## Lattice parameter c of Ti (P6/mmm) as a function of pressure

The aim here is to find the pressure at which Ti (P6/mmm) has a lattice parameter c of 2.824 Å, within 0.004 Å. The lattice parameter c was calculated with PBE in VASP 6.6.1. Only the settings 0, 3, 6 and 12 GPa are accessible in these calculations.

We started at 12 GPa, which gives 2.749 Å. Our value is too low. We know that pressure usually shortens the lattice parameters, so the next setting to try is 6 GPa, and it yields 2.785 Å. Fitting a straight line to the last two points gives an estimate of about −0.5 GPa. The next run is at the nearest available setting, 0 GPa, and gives 2.827 Å. This is within the tolerance, so the search is complete.